# Locating, among crystals of space group P3m1 that contain nitrogen, a crystal of given formation energy

The question here is which of 15 crystals of space group P3m1 that contain nitrogen has a formation energy of -0.6559 eV/atom, to within 0.0400 eV/atom. I calculated the formation energy of the candidates one after another with PBEsol, using VASP 6.6.1. From earlier calculations, I compiled the volume per atom of all candidates, as listed below.

\begin{tabular}{lr}
\hline
candidate & volume per atom (Å³) \\
\hline
W5MoN6 & 11.58 \\
Al4GaInN6 & 11.40 \\
In5BP2N4 & 16.36 \\
GaIn2N3 & 14.12 \\
GaBPN & 11.70 \\
AlSb3AsN3 & 17.67 \\
TiNb2Mo3N6 & 10.01 \\
AlIn3PN3 & 16.23 \\
ScGa4BN6 & 10.95 \\
Ti2SnCN2 & 10.65 \\
Sc3GaIn4N8 & 14.47 \\
AlWCN & 11.75 \\
MgSnN2 & 14.04 \\
Al4In2As5N & 22.32 \\
Ga3As2N & 18.76 \\
\hline
\end{tabular}

I chose candidates using a trend seen in earlier results for crystals of space group P3m1 that contain nitrogen: those with a larger volume per atom mostly also have a higher formation energy. I began with GaIn2N3 and found a formation energy of -0.1544 eV/atom. That is too high. Moving to a smaller volume per atom, I calculated TiNb2Mo3N6, whose volume per atom is 10.01 Å³, and found -1.0101 eV/atom. Drawing a straight line through the two most recent points, I expect the target at a volume per atom of roughly 11.71 Å³. I therefore calculated GaBPN, whose volume per atom of 11.70 Å³ is the closest left, and obtained -0.4848 eV/atom. A linear estimate from the last two results places the target near a volume per atom of 11.15 Å³. The nearest remaining candidate is ScGa4BN6, with 10.95 Å³, which gave -0.6753 eV/atom. This agrees with -0.6559 eV/atom within the tolerance, so no further candidates needed to be examined.